Among 13 crystals that contain indium, one is sought whose longitudinal speed of sound equals 3.27 km/s within 0.20 km/s. The candidates are calculated one after the other with SevenNet-0+D3(BJ) in SevenNet. Earlier calculations provide the mean nearest-neighbour distance for every candidate, as shown below.

```
candidate,structure,mean nearest-neighbour distance (Å)
Sc2InN3,Immm,2.244
Y3ScAl4In4N12,P3m1,2.206
MgIn4CdO8,F-43m,2.143
Al2InSb3,Imm2,2.692
ZnIn2Se4,Ama2,2.539
AlInCu2O4,Imm2,1.898
In6BSb7,R3,2.617
In4SiGe3O14,R-3m,1.929
Al2Ga2InP5,Imm2,2.379
InCdBiTe,R3m,2.855
AlIn6As6P,Cm,2.564
YScInN3,Cmcm,2.279
CuInS2,Ama2,2.322
```

The choice is guided by earlier results for crystals that contain indium: where the mean nearest-neighbour distance is larger, the longitudinal speed of sound mostly takes a smaller value. For AlInCu2O4, the first candidate, the calculation gives 5.97 km/s. The value is too high. Taking CuInS2 next, whose mean nearest-neighbour distance is 2.322 Å and thus larger, gives 4.23 km/s. The last two results, joined by a straight line, point to a mean nearest-neighbour distance of about 2.556 Å. The nearest candidate left is AlIn6As6P (2.564 Å), which gives 3.87 km/s. To lower the result, the search moves to a larger mean nearest-neighbour distance: In6BSb7, with 2.617 Å, gives 3.07 km/s. This lies within the tolerance, and the crystal is accordingly the one sought.